This exercise finds the share of Cd replaced by Zn giving CdP2 (I4_122) a volume per atom of 18.099 Å³, within 0.200 Å³. All runs are PET-OMAD-S calculations in UPET. The choice of settings is limited to 0, 25, 50, 75 and 100 %.

The first run, at 25 %, gives 20.787 Å³. Since the value is too high and the direction is unknown, we try 50 %. This gives 19.809 Å³. From the last two runs, a linear estimate gives roughly 94 %. The nearest setting is 100 %, with a result of 17.975 Å³. This meets the target of 18.099 Å³ within the tolerance, and the search stops.